## Finding the pressure that sets the lattice parameter c of WTeS (P-6m2)

We look for the pressure at which WTeS (P-6m2) has a lattice parameter c of 13.4469 Å, within 0.0400 Å. The runs use PET-MAD-S 1.6+D3(BJ) in UPET. The search is limited to 0, 1.5, 3 and 6 GPa. Runs at other settings are not possible.

We start at 3 GPa. The result is 13.0315 Å. Because pressure usually shortens the lattice parameters, a result that is too low calls for a move toward 0 GPa. That run gives 13.4521 Å. This lies within the tolerance of the target. The search took two runs.